### Which biaxial strain in the (0001) plane gives Ge2SnN4 (R3m) the wanted mean nearest-neighbour distance

We look for the biaxial strain in the (0001) plane that brings the mean nearest-neighbour distance of Ge2SnN4 (R3m) to 1.9873 Å (tolerance 0.0010 Å), calculating with PET-MAD-S 1.6 in UPET. The calculations can be run at 0, +0.8, +1.6 and +2.4 % and at no other settings.

A first run at 0 % yields 1.9786 Å. So far the result is too low. It is known that stretching a crystal usually moves its atoms apart, so +1.6 % is the next setting to try. It gives 1.9959 Å. A straight line through the two latest runs hits the target near +0.80 %, so the next run is at +0.8 %. It gives 1.9871 Å. The result lies within the tolerance, and the search ends after three runs.

Below is the full list of runs described above, in chronological order.

| strain (%) | mean nearest-neighbour distance (Å) |
|---|---|
| 0 | 1.9786 |
| 1.6 | 1.9959 |
| 0.8 | 1.9871 |